The question is which of 12 crystals that contain silicon has a mean nearest-neighbour distance of 2.30 Å, within 0.02 Å. To answer it, the mean nearest-neighbour distance is calculated with PET-OMat-S in UPET 0.3.1, one candidate after the other. For every candidate, the mean atomic mass is known in advance and given below.

```
candidate	structure	mean atomic mass (u)
SrAg2Si2	I4/mmm	71.9
Al4SiSN2	I-42m	24.5
ZrNi2Si2	I4/mmm	53.0
ZnSi2GeP4	I-4	39.8
Si4SnPbC4	P3m1	48.6
W2MoSi6	I4/mmm	70.2
Co4NiSi10	Immm	38.4
SnGeSiC	Pm	57.9
VNi3Si3Ge	Pm	48.0
NiSi2	I4/mmm	38.3
CdCu2SiS4	I-42m	49.5
CoPd5Si2Ge	Amm2	80.0
```

The choice here is guided by earlier results for crystals that contain silicon: a higher mean atomic mass mostly comes with a larger mean nearest-neighbour distance.

We start with Al4SiSN2, which gives 2.08 Å. The value falls short of the target, so the next choice is ZnSi2GeP4, whose mean atomic mass is higher at 39.8 u. Its result is 2.31 Å. This crystal meets the target within the tolerance, which ends the search after two runs.